At which biaxial strain in the (001) plane does the mean nearest-neighbour distance of GaSb (zinc blende) reach 2.6229 Å, within 0.0020 Å? Calculations with PBEsol in VASP are used to answer this question. Calculations are available only at the following settings: -3.6, -2.4, -1.2 and 0 %.

A first calculation at 0 % yields 2.6466 Å. It is well established that stretching a crystal usually moves its atoms apart. As the current result was too high, the setting −1.2 % was the sensible next choice, and it returned 2.6347 Å. On a linear estimate from the last two runs, the target lies near −2.4 %. The nearest setting on offer is −2.4 %, with a result of 2.6233 Å. The value is acceptably close to 2.6229 Å, and no further runs are required.